This search looks for the pressure that gives TiS2 (CdI2 type) a density of 5.3 g/cm³, within 0.1 g/cm³. All runs use PBE+D3(BJ) in the unnamed plane-wave code. The choice is limited to -2, -1, 0, 4.2, 9, 18, 30, 45 and 60 GPa. Runs at other settings are not possible.

At 0 GPa, the first calculation gives 3.4 g/cm³. Current value: too low. Since pressure raises the density, the search moves toward 9 GPa. The run at 9 GPa gives 3.9 g/cm³. By a straight line through the last two results, the target lies near 34.2 GPa. 30 GPa is the closest setting available. It yields 4.7 g/cm³.

The last two points on a straight line give about 45.7 GPa for the target. The run goes to 45 GPa, the nearest option, and gives 5.0 g/cm³. A straight line through the last two runs reaches the target at about 60.0 GPa. The nearest available setting is 60 GPa. It gives 5.4 g/cm³. The value is within the tolerance. The target was 5.3 g/cm³. Runs made: five runs.